**Biaxial strain in the (001) plane as a control parameter for the mean nearest-neighbour distance of Sc2ZnO4 (spinel)**

This section describes a search for the biaxial strain in the (001) plane that brings the mean nearest-neighbour distance of Sc2ZnO4 (spinel) to 2.0463 Å, with a tolerance of 0.0010 Å. All runs use PET-OMAD-S in UPET 0.3.1. Runs are restricted to the settings -2, -1, 0, +1 and +2 %.

The first run is made at −2 % and gives 2.0225 Å. The value obtained so far is too low. Since stretching a crystal usually moves its atoms apart, the next run is made with 0 %, which gives 2.0400 Å. From a linear estimate based on the last two results, the target is expected near +0.7 %. The closest setting that can be used is +1 %, where 2.0458 Å is obtained. This result is accepted as within the tolerance, and the search is concluded.

All runs described above are listed in the table below in the order in which they were carried out.

```
strain (%)  mean nearest-neighbour distance (Å)
−2                                       2.0225
0                                        2.0400
1                                        2.0458
```